Among 13 crystals of two elements, we look for one with an entropy at 298 K of 64.1 J/(K·mol of atoms), within 2.0 J/(K·mol of atoms), calculating each candidate separately with PET-OMAD-S in UPET. The volume per atom of each candidate is known from earlier calculations and is listed below.

```
candidate     structure  volume per atom (Å³)
ReB2           P6_3/mmc                   9.0
Li2Se      antifluorite                  17.5
BaH2           fluorite                  20.2
GaSb        zinc blende                  28.5
HfB2             P6/mmm                   9.8
LaBi3        Cu3Au type                  30.5
Al3Ag             P-6m2                  16.2
FeSi          CsCl type                  10.2
NbMo3            P4/mmm                  15.8
Ba3Sr             Fm-3m                  56.2
BP             wurtzite                  11.6
CrW3              Fm-3m                  14.7
ZnSe           wurtzite                  22.4
```

Within crystals of two elements, those with a larger volume per atom have mostly shown a higher entropy at 298 K in earlier results, and this guides the search.

The search begins with BP. Its entropy at 298 K is 10.8 J/(K·mol of atoms). Since the value is too low, we turn to Ba3Sr, with a larger volume per atom of 56.2 Å³. The result is 63.0 J/(K·mol of atoms). The result is close enough to 64.1 J/(K·mol of atoms), so this crystal is the one the search was looking for.